# Finding the right biaxial strain in the (001) plane for a target density of KLaTiO4 (P4/nmm)

We want to find the biaxial strain in the (001) plane at which KLaTiO4 (P4/nmm) has a density of 4.686 g/cm³, to within 0.006 g/cm³. The calculations use CHGNet 0.3.0 in the chgnet package. Only the settings -2, -1, 0, +1 and +2 % can actually be computed here.

The first run, at 0 %, gives 4.720 g/cm³.
So far the result is too high. We know that stretching a crystal usually lowers its density. That points us to +1 %, and this run gives 4.683 g/cm³.
That is within the tolerance, so the search ends here after two runs.